## Finding the biaxial strain in the (11-20) plane that gives Mg2Zn3CdO6 (P3m1) a target band gap

Calculations with HSE06@PBE in GPAW are used to find out at which biaxial strain in the (11-20) plane the band gap of Mg2Zn3CdO6 (P3m1) equals 2.689 eV, to within 0.020 eV. The calculations start from structures that were relaxed earlier with PBE. The set of settings for which runs can be carried out is fixed to -1, 0, +1 and +2 %.

The starting point is -1 %, and the result there is 2.883 eV. With the first run at the edge of the available settings already too high, the search can only continue in one direction. It proceeds to 0 %, where the result is 2.828 eV. A linear estimate from the last two results places the target near +2.5 %. The next run is therefore at +2 %, the closest setting available, and it gives 2.571 eV. From the last two runs, a linear estimate puts the target at about +1.1 %. The run is made at +1 %, the nearest available setting, and gives 2.702 eV. This result is within the tolerance, so the search ends here.

All of the runs from the steps above are collected here in the order they were carried out.

| strain (%) | band gap (eV) |
|---|---|
| -1 | 2.883 |
| 0 | 2.828 |
| 2 | 2.571 |
| 1 | 2.702 |